# Tuning the lattice parameter c of TaNbC2 (R-3m) by pressure

At what pressure does TaNbC2 (R-3m) have a lattice parameter c of 15.421 Å, to within 0.004 Å? I find out with calculations in VASP 6.6.1, using AM05. For this question I am restricted to runs at 0, 1.5, 3 and 6 GPa.

The first run, at 1.5 GPa, gives 15.400 Å. With the value too low at this point, I use the fact that pressure usually shortens the lattice parameters. Accordingly I run 0 GPa next, which gives 15.421 Å. With this value inside the tolerance, the search is complete after two runs.